## Screening crystals of three elements for a chosen band gap

Which of 10 crystals of three elements has a band gap of 4.86 eV, within 0.10 eV? We answer this one candidate at a time. Each calculation uses G0W0@r2SCAN in VASP. A separate relaxation with r2SCAN gave the crystal structures.

For every candidate, the mean atomic mass is already known. It is listed below.

```
candidate  structure  mean atomic mass (u)
BaZrO3        I4/mcm                    55
BaPdS3      P6_3/mmc                    68
Nb2MoO8         Cmm2                    37
Al2Ga3P5        Imm2                    42
Ti3GeO8        P-4m2                    29
Mg2TeSe       P4/mmm                    64
Si4GeC5         P3m1                    25
LiGaS2         I-42d                    35
Al3GaSb4       P-43m                    80
ZnWN2       P6_3/mmc                    69
```

For crystals of three elements, mean atomic masses and band gaps mostly move in opposite directions in earlier results. So a higher mean atomic mass points to a smaller band gap. The choice follows this rule. The first calculation is for Mg2TeSe. It yields 1.92 eV. This is too low. So a crystal with a lower mean atomic mass comes next. That is LiGaS2, with a mean atomic mass of 35 u. It gives 4.88 eV. This crystal meets the target of 4.86 eV. The search stops here.